For AlB7N8 (P-6m2), the pressure is varied until the lattice parameter a comes to 2.6077 Å within 0.0004 Å, with each run calculated by PBE+D3(BJ) in VASP. At present, the calculations can be carried out at 0, 1, 2 and 3 GPa only.

The first run, at 0 GPa, gives 2.6105 Å.

At present the value is too high. Physics tells us that pressure usually shortens the lattice parameters, so 1 GPa comes next. Its result is 2.6075 Å.

With this result inside the tolerance, no further runs are needed.